## Which of the crystals of space group P-4m2 has the wanted effective hole mass

Among 12 crystals of space group P-4m2, find one with an effective hole mass of 2.9 mₑ to within 0.1 mₑ. Each candidate needs its own PBEsol calculation in GPAW 26.7.0. Each candidate's band gap is already known from earlier work. Here they are.

\begin{tabular}{lr}
\hline
candidate & band gap (eV) \\
\hline
KTiCuN2 & 1.049 \\
HfSnN2F2 & 1.570 \\
RbMgInP2 & 0.882 \\
AlIn5P6 & 0.885 \\
LiIn3P2Te2 & 0.709 \\
AlGa2As3 & 0.801 \\
NbBiO4 & 0.522 \\
ScAlAs2 & 0.804 \\
CaZnO2 & 1.188 \\
NaMgCuTe2 & 1.011 \\
TiSnC2 & 0.651 \\
AgGaS2 & 0.482 \\
\hline
\end{tabular}

Earlier results for crystals of space group P-4m2 show a pattern. Those with a larger band gap mostly have a larger effective hole mass. This guides our choice. We begin with CaZnO2. It gives 3.2 mₑ. Too high. The next candidate should have a smaller band gap. We take NaMgCuTe2 (1.011 eV), which gives 0.3 mₑ. The last two results, joined by a straight line, point to a band gap of roughly 1.170 eV. Next: KTiCuN2 (1.049 eV), result 1.5 mₑ. No match, then. The band gap of the wanted crystal ought to lie between 1.049 eV and 1.188 eV. That follows from the results and from the rule that guided the search. Yet none of the remaining candidates has a band gap in that range. The best result was for CaZnO2: 3.2 mₑ.